Matching a desired density within a set of crystals of three elements

Among 16 crystals of three elements, I looked for one with a density of 3.247 g/cm³ within 0.100 g/cm³, calculating the density with PBE+D3 in SIESTA for one candidate at a time.

The following table lists the mean atomic mass, already known for every candidate.

<table>
<tr><th>candidate</th><th>structure</th><th>mean atomic mass (u)</th></tr>
<tr><td>In5AsP4</td><td>I-4</td><td>77.29</td></tr>
<tr><td>MgSiN2</td><td>P3m1</td><td>20.10</td></tr>
<tr><td>Al3GaSb4</td><td>P-43m</td><td>79.71</td></tr>
<tr><td>RbNaO2</td><td>Pmmn</td><td>35.11</td></tr>
<tr><td>LiNO3</td><td>R3m</td><td>13.79</td></tr>
<tr><td>ZnGa2Te4</td><td>Aem2</td><td>102.18</td></tr>
<tr><td>SrAgAs</td><td>P6_3/mmc</td><td>90.14</td></tr>
<tr><td>Mg2HgS3</td><td>P6_3mc</td><td>57.56</td></tr>
<tr><td>GaAlP2</td><td>P-4m2</td><td>39.66</td></tr>
<tr><td>LiZnSb</td><td>P6_3mc</td><td>64.69</td></tr>
<tr><td>BaAg2S2</td><td>P-3m1</td><td>83.44</td></tr>
<tr><td>Al5As3P2</td><td>R3m</td><td>42.16</td></tr>
<tr><td>AlIn3P4</td><td>P-43m</td><td>61.92</td></tr>
<tr><td>In4SbP3</td><td>P-43m</td><td>84.25</td></tr>
<tr><td>Si2SnS6</td><td>C2</td><td>40.80</td></tr>
<tr><td>MgZn3Te4</td><td>P-43m</td><td>91.36</td></tr>
</table>

I chose candidates using a trend seen in earlier results for crystals of three elements: those with a higher mean atomic mass mostly also have a higher density.

I began with Mg2HgS3 and found a density of 4.048 g/cm³.

That is too high. Moving to a lower mean atomic mass, I calculated GaAlP2, whose mean atomic mass is 39.66 u, and found 3.169 g/cm³.

This matches the target of 3.247 g/cm³ within the tolerance, so the search ended here after two runs.